### Adjusting pressure to reach a target lattice parameter b in AuBiCl4 (Cmmm)

This section reports on a search for the pressure at which AuBiCl4 (Cmmm) attains a lattice parameter b of 9.1005 Å, with a tolerance of 0.0300 Å. All runs use revPBE+D3(BJ) in CP2K. Calculations can be carried out only at the following settings: 0, 1.5, 3 and 6 GPa.

The initial run was made at 0 GPa and produced 9.5560 Å. It is established that pressure usually shortens the lattice parameters. Given that the value so far is too high, the next setting to examine is 3 GPa, and its result is 9.0877 Å. The result is within the tolerance, so no further runs are required. If the runs are interpolated, 9.1005 Å exactly is expected at approximately 2.92 GPa.